Sought is a crystal among 16 crystals of space group C2/m whose minimum direct gap lies within 0.200 eV of 6.719 eV. Calculations use HSE06@PBE in GPAW, one candidate after another. All structures come from an earlier relaxation with PBEsol, a different method.

Each candidate's mean atomic mass is listed here:

```
candidate  mean atomic mass (u)
SrTaNO2                   62.91
LaMg2TaO6                 46.45
LaTaGe2O6                 56.11
Ba2LaNbO6                 60.25
Mg5ZnSe6                  55.06
CaCdF4                    38.08
PbGeO3                    65.57
Li2LuBiS4                 65.76
Mg2ZnCdS4                 44.33
Y2Si2O7                   31.45
Cs2PbSe3                 118.32
Si3Ge                     39.22
Sr2ZrHfN4                 62.62
PbSbS2Br                  94.60
In2Ge2O7                  44.26
Pb7Te2S5                 133.28
```

Among crystals of space group C2/m, a higher mean atomic mass has mostly gone with a smaller minimum direct gap in earlier results, so the search uses this as a guide. The search begins with Si3Ge, which gives 1.493 eV. Below the target: a lower mean atomic mass is needed, and Y2Si2O7, at 31.45 u, gives 6.692 eV. The search therefore ends here, after two runs, with the crystal that reaches 6.719 eV.